Which of 13 films that contain selenium has an ionisation energy of 4.54 eV, within 0.08 eV? Candidates are calculated one at a time with TPSS using VASP. The input structures had been relaxed with PBEsol.

The following values of the band gap were calculated earlier. There is one per candidate.

```json
[
  {"candidate": "Pb2SeS(11-20)", "crystal structure": "P3m1", "film": "6.3 Å", "band gap (eV)": 0.55},
  {"candidate": "ZnCd2SeS2(100)", "crystal structure": "I-4m2", "film": "6.1 Å", "band gap (eV)": 1.76},
  {"candidate": "GeSe2(010)", "crystal structure": "Fdd2", "film": "15.7 Å", "band gap (eV)": 1.52},
  {"candidate": "MgZn3Se2S2(11-20)", "crystal structure": "P3m1", "film": "9.8 Å", "band gap (eV)": 2.53},
  {"candidate": "Ge4SnTe4Se(11-20)", "crystal structure": "R3m", "film": "4.2 Å", "band gap (eV)": 0.63},
  {"candidate": "Pb3SeS2(10-10)", "crystal structure": "P-3m1", "film": "7.3 Å", "band gap (eV)": 1.07},
  {"candidate": "BiSbTe2Se(010)", "crystal structure": "Cm", "film": "4.3 Å", "band gap (eV)": 1.31},
  {"candidate": "Ti2SeO3(001)", "crystal structure": "–", "film": "9 Å, Se at the surface", "band gap (eV)": 1.74},
  {"candidate": "In2Se3(110)", "crystal structure": "Imm2", "film": "11.6 Å", "band gap (eV)": 1.37},
  {"candidate": "BaSe(001)", "crystal structure": "rock salt", "film": "9.9 Å", "band gap (eV)": 1.96},
  {"candidate": "BeCdSeS(11-20)", "crystal structure": "R3m", "film": "3.9 Å", "band gap (eV)": 3.05},
  {"candidate": "Hf3Se2O4(101)", "crystal structure": "–", "film": "9 Å, Se at the surface", "band gap (eV)": 1.40},
  {"candidate": "GeSnTeSe(110)", "crystal structure": "P4mm", "film": "8.9 Å", "band gap (eV)": 0.51}
]
```

For films that contain selenium, earlier data link band gap and ionisation energy. A larger band gap mostly comes with a higher ionisation energy. The search follows this link.

The search starts with BiSbTe2Se(010). The result is 4.80 eV. The result is above the target. The next candidate should have a smaller band gap. That is Pb3SeS2(10-10), at 1.07 eV, which gives 5.07 eV. Pb3SeS2(10-10) did not follow the tendency. Its result is further from the target. The band gap is not the whole story, and the search goes on. To bring the value down toward the target, we try Pb2SeS(11-20), with a smaller band gap of 0.55 eV. The result is 4.56 eV. This matches the target of 4.54 eV within the tolerance. The search ends with this crystal.